# Searching among crystals of four elements for a target formation energy

Among 9 crystals of four elements, we search for one with a formation energy of −1.0962 eV/atom within 0.0900 eV/atom, calculating each candidate separately with vdW-DF-cx in SIESTA. The table below lists the mean nearest-neighbour distance of every candidate, taken from earlier calculations.

```json
[
  {"candidate": "HfTi3N4Cl4", "structure": "Cmm2", "mean nearest-neighbour distance (Å)": 2.159},
  {"candidate": "MoSnTeSe3", "structure": "P3m1", "mean nearest-neighbour distance (Å)": 2.772},
  {"candidate": "Ba2LaRuO6", "structure": "P-1", "mean nearest-neighbour distance (Å)": 2.159},
  {"candidate": "In2Au3SnBi3", "structure": "P3m1", "mean nearest-neighbour distance (Å)": 2.914},
  {"candidate": "Si3Ge2PbC2", "structure": "P3m1", "mean nearest-neighbour distance (Å)": 2.248},
  {"candidate": "Be3HgTe2S2", "structure": "R3m", "mean nearest-neighbour distance (Å)": 2.315},
  {"candidate": "AlGaB2N4", "structure": "Amm2", "mean nearest-neighbour distance (Å)": 1.702},
  {"candidate": "Cs2AgPdF6", "structure": "Fm-3m", "mean nearest-neighbour distance (Å)": 2.309},
  {"candidate": "AlGaPN", "structure": "P3m1", "mean nearest-neighbour distance (Å)": 2.054}
]
```

Among crystals of four elements, a larger mean nearest-neighbour distance has mostly come with a higher formation energy in earlier results. The search used this to decide which candidate to try.

1. Starting with MoSnTeSe3, the calculated formation energy is −0.3227 eV/atom.
2. Because this is too high, we move to a smaller mean nearest-neighbour distance and calculate Be3HgTe2S2, whose mean nearest-neighbour distance is 2.315 Å. This gives −0.4226 eV/atom.
3. Too high, so a crystal with a smaller mean nearest-neighbour distance is tried: AlGaPN, at 2.054 Å, which gives −0.4885 eV/atom.
4. Since the value is too high, the next candidate is AlGaB2N4, with a smaller mean nearest-neighbour distance of 1.702 Å. Its result is −1.0978 eV/atom.

This crystal is therefore the one the search was looking for.